Search for the thickness of a film with (100) faces that brings the mean nearest-neighbour distance of CaLi2SiO4 (I-42m) to 1.793 Å, within 0.001 Å. The values are calculated with PBEsol in the unnamed plane-wave code. The set of possible settings is fixed. It consists of 5, 7.5, 10 and 12.6 Å.

At 10 Å, the first run gives 1.791 Å. This is too low. One run does not show the direction. A second run at 12.6 Å gives 1.793 Å. The tolerance is met. The search stops here.